A search of crystals of space group Pmm2 that contain oxygen for a prescribed density

The question is which of 9 crystals of space group Pmm2 that contain oxygen has a density of 9.059 g/cm³, within 0.200 g/cm³. The density is calculated for one candidate at a time with SevenNet-l3i5 in SevenNet 0.13.0.

Known values of the mean atomic mass for the candidates are as follows.

| candidate | mean atomic mass (u) |
|---|---|
| Si3GeO8 | 23.74 |
| SrZr2PbO6 | 57.33 |
| ZrHf2TiO8 | 52.01 |
| BC2O | 12.71 |
| ZrHfPb2O6 | 78.01 |
| Hf2TiTaO8 | 59.48 |
| MgZnO2 | 30.42 |
| BaSrTi2O6 | 41.67 |
| CaSn2PbO6 | 58.07 |

Within crystals of space group Pmm2 that contain oxygen, those with a higher mean atomic mass have in earlier results mostly shown a higher density. The next candidate is chosen with this in mind.

Starting with Si3GeO8, one obtains 4.680 g/cm³. Since the value is too low, the search moves to a higher mean atomic mass and takes Hf2TiTaO8 (59.48 u), which yields 9.036 g/cm³. The crystal thus meets the target of 9.059 g/cm³, and no further candidate is examined.